Searching crystals that contain gallium for a target band gap

Among 10 crystals that contain gallium, we seek one with a band gap of 1.17 eV, allowing a deviation of 0.07 eV. Each candidate is calculated separately with r2SCAN+D3(BJ), using GPAW 26.7.0.

Earlier calculations give the mean nearest-neighbour distance of each candidate, and these values are listed in the following table.

| candidate | mean nearest-neighbour distance (Å) |
|---|---|
| GaSe (zinc blende) | 2.628 |
| Ga4SeS3 (Cm) | 2.355 |
| GaS (NiAs type) | 2.608 |
| Ga3CuP2S2 (P-4m2) | 2.320 |
| Ga2TeSe (Pm) | 2.488 |
| GaAlAs2 (P4/mmm) | 2.635 |
| Ga2TeS (R3m) | 2.463 |
| GaTlS2 (P3m1) | 2.467 |
| GaIn3Te4 (P3m1) | 2.743 |
| GaP (zinc blende) | 2.363 |

In earlier results for crystals that contain gallium, a smaller band gap mostly appears together with a larger mean nearest-neighbour distance, and the search used this relation to decide which candidates to calculate.

The search begins with GaP, and the calculation gives 1.89 eV.

Being above the target, this calls for a larger mean nearest-neighbour distance. The next candidate is therefore Ga2TeSe, whose mean nearest-neighbour distance of 2.488 Å leads to 0.89 eV.

According to a linear estimate based on the last two results, a mean nearest-neighbour distance of about 2.453 Å should meet the target. Of the remaining candidates, Ga2TeS lies closest at 2.463 Å, and the calculation returns 0.97 eV.

The search therefore closed without finding a suitable crystal. Both the rule that guided it and the values obtained so far suggest a mean nearest-neighbour distance between 2.363 Å and 2.463 Å, yet none of the candidates still untried lies within those bounds. The value for Ga2TeS, 0.97 eV, was the closest one reached.